Which of 11 crystals that contain barium reaches a bulk modulus of 146.66 GPa, within 4.00 GPa? To answer this, I computed the bulk modulus of one candidate at a time with PET-OMAD-S in UPET. Table 1 lists the volume per atom of each candidate, taken from earlier calculations.

| candidate | structure | volume per atom (Å³) |
|---|---|---|
| BaFe2As2 | I4/mmm | 18.932 |
| BaPd5 | P6/mmm | 18.778 |
| Ba2TaInO6 | P4/mmm | 14.299 |
| BaSr3F8 | Pm-3m | 16.778 |
| BaGa2 | P4/nmm | 26.806 |
| BaAl2C2 | P-3m1 | 15.124 |
| BaPb3Se4 | Pm-3m | 30.296 |
| BaAlGe | P-6m2 | 27.529 |
| BaSr3Br2N2 | Pm | 24.953 |
| BaSr3 | Fm-3m | 52.918 |
| Ba3SrTe4 | Pm-3m | 40.548 |

For crystals that contain barium, previous results indicate that the bulk modulus is mostly lower when the volume per atom is larger. This guided my selection.

I began with BaFe2As2 and found a bulk modulus of 76.27 GPa. Since the result is below the target, the next candidate was Ba2TaInO6, with a smaller volume per atom of 14.299 Å³. This gave 144.83 GPa. This matches the target of 146.66 GPa within the tolerance, so the search ended here after two runs.